Target: a formation energy of -1.616 eV/atom, within 0.060 eV/atom. Candidates: 15 crystals that contain zinc. Method: SevenNet-l3i5+D3(BJ) in SevenNet, one candidate per run.

Earlier calculations give the mean nearest-neighbour distance of each candidate:

```
candidate    structure  mean nearest-neighbour distance (Å)
ZnSnO2            P4mm                                2.078
ZnCd3Te2Se2       P3m1                                2.656
ZnSn5O6             Pm                                2.154
ZnHgSe2            R3m                                2.535
Zn4SiGeO8          I-4                                1.785
MgZn7O8            R3m                                1.986
MgZn3O4             Pm                                1.981
ZnCdC2O6           R32                                1.480
MgZn5O6             R3                                1.982
ZnCd3Te4            Cm                                2.742
MgZn3O4             Cm                                1.981
Zn5CdTe6            Cm                                2.656
Mg3Zn2O5          R-3m                                2.115
ZnCdTe2            R3m                                2.695
Zn2PCl            P3m1                                2.345
```

Among crystals that contain zinc, those with a larger mean nearest-neighbour distance mostly have a higher formation energy, according to earlier results. The search uses this trend. The first candidate is ZnHgSe2. Its formation energy comes out at -0.390 eV/atom. Too high, so a crystal with a smaller mean nearest-neighbour distance is tried: Zn4SiGeO8, at 1.785 Å, which gives -1.820 eV/atom. Since the value is too low, we try MgZn3O4 (Cm). Its mean nearest-neighbour distance of 1.981 Å is larger. The result is -1.767 eV/atom. Since this is too low, a crystal with a larger mean nearest-neighbour distance is taken next: ZnSnO2, with a mean nearest-neighbour distance of 2.078 Å, which gives -1.173 eV/atom. Linear estimate: a mean nearest-neighbour distance of about 2.006 Å. Nearest remaining candidate: MgZn7O8, at 1.986 Å. Result: -1.601 eV/atom. This crystal is the one sought, and the search stops.